# Determination of the biaxial strain in the (0001) plane that gives Mo2N (R-3m) a specified mean nearest-neighbour distance

This memo describes a search for the biaxial strain in the (0001) plane at which Mo2N (R-3m) has a mean nearest-neighbour distance of 2.143 Å, with a tolerance of 0.001 Å. The calculations use PBE in VASP. Only the following settings can be evaluated: -2.25, -1.5, -0.75 and 0 %.

The search begins at 0 %, which gives 2.150 Å. With the result too high, the next setting is chosen on the side indicated by physics: stretching a crystal usually moves its atoms apart. The run at −0.75 % returns 2.146 Å. A straight line through the last two runs reaches the target at about −1.31 %. The nearest available setting is −1.5 %, which gives 2.143 Å. The result agrees with the target of 2.143 Å within the tolerance, so no further runs are needed.

The runs described above are listed below in the order in which they were made.

```
strain (%)	mean nearest-neighbour distance (Å)
0	2.150
-0.75	2.146
-1.5	2.143
```